The aim is to find, among 10 crystals that contain aluminium, one with a maximum zone-centre phonon frequency without LO shift of 697.84 cm⁻¹, within 20.00 cm⁻¹. Candidates are calculated one after the other with PBEsol in the unnamed code. The table lists the volume per atom of every candidate, taken from earlier calculations.

| candidate | structure | volume per atom (Å³) |
|---|---|---|
| Al3Te4 | Fd-3m | 27.5 |
| Al6Sb2AsP3 | P3m1 | 23.5 |
| Al3AgAs2Se2 | P-4m2 | 23.5 |
| LiAlCd2Se4 | I-42m | 25.4 |
| AlIr2W | P4/mmm | 14.0 |
| LuAl2 | cubic Laves | 18.8 |
| AlIn5Sb3As3 | P3m1 | 30.4 |
| AlGa2InSb4 | Amm2 | 30.2 |
| TaAlO4 | C2/c | 9.4 |
| LuAl2GaO6 | R3 | 9.9 |

Earlier results for crystals that contain aluminium show that those with a larger volume per atom mostly have a lower maximum zone-centre phonon frequency without LO shift. This guides the choice of candidates.

First, AlGa2InSb4 is calculated. Result: 309.10 cm⁻¹.

Too low. A crystal with a smaller volume per atom is chosen, AlIr2W (14.0 Å³), and gives 367.19 cm⁻¹.

Since the value is below the target, the search moves to a smaller volume per atom. TaAlO4, at 9.4 Å³, yields 800.91 cm⁻¹.

A straight line through the last two results puts the target at a volume per atom of about 10.5 Å³. Of the remaining candidates, LuAl2GaO6 comes nearest (9.9 Å³) and gives 693.66 cm⁻¹.

This crystal is the one sought, and the search stops after four runs.